## The biaxial strain in the (001) plane that gives CsRbNaYCl6 (F-43m) a chosen mean nearest-neighbour distance

The task is to find the biaxial strain in the (001) plane that brings the mean nearest-neighbour distance of CsRbNaYCl6 (F-43m) to 2.815 Å, within 0.003 Å. Each run uses PBEsol in GPAW. Only the settings -2.4, -1.6, -0.8 and 0 % are available for this search.

The initial setting is 0 %, and the result is 2.836 Å.

So far the result is too high, and stretching a crystal usually moves its atoms apart. The next run therefore uses -0.8 % and yields 2.822 Å.

The last step moved the right way but not far enough, so the next run goes further, to -2.4 %. It gives 2.795 Å.

Since the results at -2.4 % and -0.8 % bracket the target, the search continues at -1.6 %, between the two. This gives 2.809 Å.

No available setting meets the target of 2.815 Å. It lies between the results for the neighbouring settings -1.6 % and -0.8 %, neither of which comes close enough. The nearer one, -1.6 %, gives 2.809 Å, and linear interpolation places the target near -1.23 %.